This section locates, by optB88-vdW calculations in CP2K, the number of layers for which the band gap of HfS2 (CdI2 type) equals 1.29 eV within 0.01 eV. Prior to these calculations, the structures were relaxed with r2SCAN+D3(BJ). Calculations are available only at 1, 2, 3 and 4 layers.

Starting at 3 layers, we obtain 1.31 eV.
A single run leaves the direction open, and the value is above the target. We therefore calculate at 4 layers as well and obtain 1.29 eV.
This value falls within the tolerance, and no further runs are needed.